Using VASP with PBEsol, we search for the biaxial strain in the (001) plane that brings the band gap of Li2BeSiO4 (C222_1) to 5.733 eV within 0.006 eV. Calculations are available only at -1.5, -1, -0.5 and 0 %.

The first run, at 0 %, gives 5.653 eV.

The first run, at an extreme setting, gave a value too low, so only settings on one side remain. −0.5 % is next and gives 5.695 eV.

A linear estimate from the last two runs points to about −0.95 %. We run the nearest setting, −1 %, and obtain 5.736 eV.

This is within tolerance, and the search ends.

The table below lists every run in chronological order.

| strain (%) | band gap (eV) |
|---|---|
| 0 | 5.653 |
| −0.5 | 5.695 |
| −1 | 5.736 |